Among 15 crystals that contain arsenic, one is sought whose band gap is 1.45 eV, within 0.07 eV. Each candidate is calculated in turn, using TASK in GPAW. These calculations start from structures relaxed with r2SCAN.

The mean atomic mass is already known for all candidates. It is given in the table below.

| candidate | structure | mean atomic mass (u) |
|---|---|---|
| Al5Ga3As8 | Cm | 59.0 |
| MgHgGe2As4 | I-4 | 83.7 |
| Ga2CdSnAs4 | I-42m | 83.8 |
| Tl3AsSe2S | Cm | 125.4 |
| In2AsP | P3m1 | 83.9 |
| AlIn2AsP2 | P3m1 | 65.6 |
| YPtAs | half-Heusler | 119.6 |
| AlInAs2 | P3m1 | 72.9 |
| AlAsS4 | I-4 | 38.4 |
| Ga2CdSiAs4 | I-42m | 72.5 |
| AlIn2As2P | Imm2 | 72.9 |
| Ag3AsO3 | R3c | 63.8 |
| Al4Cu2AsPSe4 | C222 | 54.7 |
| Al3InAs2P2 | Pmm2 | 50.9 |
| AlInAs2 | I-42d | 72.9 |

For crystals that contain arsenic, a higher mean atomic mass mostly goes with a smaller band gap. The search uses this as a guide.

YPtAs is the first candidate. Its band gap is 0.00 eV. The result is too low. The next candidate is Ga2CdSiAs4, with a lower mean atomic mass of 72.5 u. It gives 1.34 eV. A straight line through the last two results puts the target at a mean atomic mass of about 68.6 u. Of the candidates left, AlIn2AsP2 comes nearest, at 65.6 u. It gives 1.81 eV. The wanted mean atomic mass lies between 65.6 u and 72.5 u, judging by the results and the rule that guided the search. No untried candidate falls in this range. The search therefore ends here, after three runs. The closest value was 1.34 eV, for Ga2CdSiAs4.